Searching crystals that contain magnesium for a given formation energy

We want to find, among 9 crystals that contain magnesium, one with a formation energy of -1.07 eV/atom (within 0.07 eV/atom). Each candidate is calculated in turn using AM05 in SIESTA 5.4.2.

The table below lists the mean nearest-neighbour distance of each candidate, as known from earlier calculations.

| candidate | structure | mean nearest-neighbour distance (Å) |
|---|---|---|
| La6MgInC2 | P4/mmm | 2.8194 |
| MgTi2O5 | Cmc2_1 | 1.9185 |
| MgSnN2 | R3m | 2.0651 |
| Mg2GeSnO6 | R3 | 1.9771 |
| MgZn2Hg2O5 | C2/m | 2.1343 |
| Mg2Zn2Te2SeS | Pm | 2.5200 |
| MgZnO2 | P3m1 | 1.9809 |
| Mg2TeS | P-4m2 | 2.5864 |
| Mg3CdSe2S2 | Cmm2 | 2.5174 |

For crystals that contain magnesium, earlier results show that those with a larger mean nearest-neighbour distance mostly have a higher formation energy. That helps decide which candidate to try next.

1. First up is MgTi2O5, and its formation energy is -3.12 eV/atom.
2. That is too low, so the next candidate should have a larger mean nearest-neighbour distance: Mg2TeS, with 2.5864 Å. It gives -1.05 eV/atom.

This crystal matches the target within tolerance, which ends the search.